Crystals of space group I4/mmm screened for density

I used PBE in the unnamed plane-wave code to find which of 12 crystals of space group I4/mmm reaches a density of 4.15 g/cm³. The tolerance was 0.20 g/cm³, and each run covered one candidate.

Each candidate's mean atomic mass is already available. I list them below.

| candidate | mean atomic mass (u) |
|---|---|
| CoBr4 | 75.7 |
| Cd4Se | 105.7 |
| Ga3Se | 72.0 |
| Mg2Te3O | 74.6 |
| Na3TlCl4 | 51.9 |
| Se | 79.0 |
| SnSb3 | 121.0 |
| Li2ZrP2 | 33.4 |
| TiAl3N4 | 23.1 |
| Na2Sr | 44.5 |
| RbS3 | 45.4 |
| WSi4 | 59.2 |

For crystals of space group I4/mmm, earlier results link the two properties. Those with a higher mean atomic mass mostly have a higher density. I picked candidates on that basis.

The search began with Mg2Te3O. That gives 3.92 g/cm³. Too low, so I picked Se, whose mean atomic mass is higher at 79.0 u. Its result is 4.05 g/cm³. That settles it, after two runs in total.